The goal here is to find, among 11 films with (001) faces, one with a net spin moment per atom of 1.90 μB, within 0.09 μB. Candidates were calculated one after another with r2SCAN in the unnamed code. Structures were relaxed with PBEsol first, and the properties were then calculated on those fixed structures with a different method.

The table lists the density of states near the Fermi level of the candidates, as obtained in earlier calculations.

| candidate | crystal structure | film | DOS within 0.2 eV of the Fermi level (states/eV per atom) |
|---|---|---|---|
| Ti3O5(001) | Cmcm | 9.9 Å | 0.3 |
| MnFeCo4(001) | – | 8 Å, Mn at the surface | 0.8 |
| FeOsMoB4(001) | – | 12 Å, Os at the surface | 0.4 |
| Fe3Co(001) | – | 14 Å, Co at the surface | 0.8 |
| Fe3Cu(001) | – | 14 Å, Cu at the surface | 0.7 |
| Co4Ru(001) | C2/m | 10.5 Å | 0.9 |
| SrCaVO4(001) | – | 13 Å, Ca at the surface | 0.4 |
| GaMo4Se8(001) | F-43m | 15.2 Å | 0.3 |
| Co(001) | fcc | 8.7 Å | 0.7 |
| CoRh(001) | – | 8 Å, Co at the surface | 1.1 |
| HfVSe4(001) | P2_1/c | 8.9 Å | 0.4 |

Within films with (001) faces, the density of states near the Fermi level and the net spin moment per atom have mostly risen together in earlier results: a higher density of states near the Fermi level, a larger net spin moment per atom. That helps decide where to look.

The search begins with Fe3Co(001), which gives 2.44 μB. Too high, so we looked for a lower density of states near the Fermi level. The choice is Co(001), whose density of states near the Fermi level is 0.7 states/eV per atom, and the result is 1.86 μB. This crystal is the one we were looking for, so the search stops here.